We seek the share of Se replaced by Te at which the lattice parameter a of MgSe (rock salt) equals 5.452 Å to within 0.020 Å. The calculations use HSE12 as implemented in the unnamed code. Runs are limited to 0, 16.7, 66.7, 83.3 and 100 %, and no intermediate settings are available.

A first calculation is made at 83.3 % and gives 5.853 Å. This is too high, and a single run does not show which way to go, so a second run is made at 66.7 %. It gives 5.779 Å. The direction was correct, but the step was not large enough, so a run at 16.7 % follows. It yields 5.544 Å. The change was in the right direction but too small, so we move further to 0 % and obtain 5.460 Å. The result of 5.460 Å at 0 % is within the tolerance, which completes the search after four runs.